We want the volume per atom of AlIn3Sb2P2 (Amm2) to be 28.53 Å³, give or take 0.02 Å³. The setting we change is the strain along [100] under uniaxial stress. Each run is a PET-OMAD-S calculation in UPET 0.3.1. Pick from -2, -1, 0, +1 and +2 %. Those are the only settings we can run.

Our first setting is 0 %. It gives 28.30 Å³.

The last value was too low. Since stretching a crystal usually gives it more volume, the right move is toward +2 %. The result there is 28.52 Å³. That falls within the tolerance. We are done after two runs.